# Screening crystals of space group P-4m2 that contain sulfur by volume per atom: a guide for beginners

This search asks which of 11 crystals of space group P-4m2 that contain sulfur reaches a volume per atom of 15.3 Å³, with a tolerance of 0.4 Å³. The calculations use LDA in GPAW and treat the candidates one by one. For each candidate the mean atomic mass is known in advance, as the following table shows.

```
candidate,mean atomic mass (u)
Mg3HgS4,50.2
MgHgS2,72.3
Zn2SeS,60.4
Hf2SiGeS2,87.0
HgSnS2,95.9
Zn3HgS4,65.6
Cd2SeS,84.0
Be2SeS,32.3
ZnBeS2,34.6
Mg2SeS,39.9
Zn2TeS,72.6
```

Earlier work on crystals of space group P-4m2 that contain sulfur shows a trend that helps here, since a higher mean atomic mass tends to come with a larger volume per atom. Following this trend, we can pick the next candidate more sensibly.

For ZnBeS2, the first candidate, the result is 16.1 Å³. The result is too high. Following our rule, we turn to Be2SeS, which has a lower mean atomic mass of 32.3 u, and obtain 15.1 Å³. With this result we have found the crystal we were after, and no further calculations are needed. In total, the search for 15.3 Å³ took two runs.